Among 11 crystals of two elements, we look for one with a maximum zone-centre phonon frequency without LO shift of 201.73 cm⁻¹, within 9.00 cm⁻¹. We calculate candidates one by one with MACE-MPA-0 in MACE. From earlier calculations, each candidate has the following volume per atom:

| candidate | volume per atom (Å³) |
|---|---|
| NiB (Cmcm) | 7.9 |
| RbCl (rock salt) | 37.0 |
| Ge5Sn7 (P3m1) | 30.2 |
| AlFe (CsCl type) | 11.7 |
| In2Ni (I4/mcm) | 18.9 |
| GaSb2 (Pa-3) | 26.2 |
| RuSb2 (Pnnm) | 21.7 |
| Al5Co (P2/m) | 14.6 |
| LaAs (rock salt) | 29.8 |
| Zr2Ga (I4/mcm) | 20.3 |
| NiGe (Pnma) | 13.7 |

For crystals of two elements, earlier results link a larger volume per atom to a lower maximum zone-centre phonon frequency without LO shift in most cases. We let this steer the search.

We begin the search with RuSb2 and obtain 229.29 cm⁻¹. That is too high, so we turn to a crystal with a larger volume per atom: LaAs, with 29.8 Å³. It gives 120.51 cm⁻¹. Linear estimate: a volume per atom of about 23.8 Å³. Among the remaining crystals, GaSb2 (26.2 Å³) comes nearest, and its result is 148.62 cm⁻¹. With a target of 201.73 cm⁻¹, the results and the search rule bound the volume per atom below by 21.7 Å³ and above by 26.2 Å³. No untried candidate lies within these bounds, so the search stops after three runs without a result. The closest result is that of RuSb2, 229.29 cm⁻¹.